We want the biaxial strain in the (0001) plane that brings the mean nearest-neighbour distance of YAl2InN4 (P3m1) to 1.987 Å. A deviation of up to 0.001 Å is accepted. The runs use PET-OMat-S, in UPET. The available settings are -3, -1.5, 0, +1.5 and +3 %. No others can be run.

At 0 %, the starting point, the value is 2.000 Å. The result so far is too high. Physics gives a guide here: stretching a crystal usually moves its atoms apart. Following it, we choose -1.5 % and obtain 1.994 Å. From the last two runs, a linear estimate gives roughly -3.2 %. The closest setting we can use is -3 %. There the value is 1.987 Å. This is within the tolerance, so the search ends.